## Finding the pressure that gives CaFeSO (Cmc2_1) a wanted maximum atomic spin moment

Question: what pressure gives CaFeSO (Cmc2_1) a maximum atomic spin moment of 2.95 μB, within 0.01 μB? Runs at several settings with revTPSS in VASP 6.6.1 answer it. The calculations are limited to 0, 2, 4 and 8 GPa, and no other settings are possible.

Run 1 is at 0 GPa. It gives 3.13 μB. Next run: 2 GPa, which gives 3.09 μB. It was chosen because the first run used a setting at one end of the range and gave too high a value, so all remaining candidates lie on one side. From the last two results, a straight line meets the target at roughly 9.0 GPa. The run at 8 GPa, the closest available, gives 2.96 μB. The result falls within the tolerance. No further runs are needed.